The question is which of 10 crystals of three elements has a density of 9.816 g/cm³, within 0.300 g/cm³. I calculate the density with LDA in Quantum ESPRESSO 7.5, one candidate at a time. I start from the known mean atomic mass of the candidates, listed here.

```
candidate,structure,mean atomic mass (u)
GaAl3N4,P3m1,25.84
Sc4CuAg3,Im-3m,70.87
SnPbBi2,R3m,185.97
Cr3Co3Ir2,P-6m2,89.65
Al2InAs3,I-4m2,65.59
In2SbP,P-4m2,95.59
Al2NiCu,P4/mmm,44.05
In2CdTe4,I-4,121.78
HfCrMo2,P2/m,105.60
Al2Ga3P5,Cm,41.80
```

Earlier results for crystals of three elements show that those with a higher mean atomic mass mostly have a higher density, and I use that to guide the choice.

My first calculation is for In2CdTe4 and gives 6.134 g/cm³. Too low, so I move to a higher mean atomic mass. SnPbBi2 has 185.97 u and comes out at 9.880 g/cm³. That is within the tolerance, so this is the crystal the search was for.